**ScIn3O6 (R3): the share of In replaced by Ga that gives a wanted longitudinal speed of sound**

Using VASP 6.6.1 and PBE, we sought the share of In replaced by Ga at which the longitudinal speed of sound of ScIn3O6 (R3) comes to 6.64 km/s, with a tolerance of 0.05 km/s. The calculations are limited to 0, 33.3, 66.7 and 100 %.

Starting at 33.3 %, we obtain 6.47 km/s.

This falls short of the target, but a single run cannot show the direction. At 100 %, the second run yields 7.26 km/s.

The target lies between the results at 33.3 % and 100 %, so the next run is at 66.7 %. It gives 6.61 km/s.

That is within tolerance, so no further run is needed. The search took three runs.

Between the runs, an interpolation puts exactly 6.64 km/s near 68.2 %.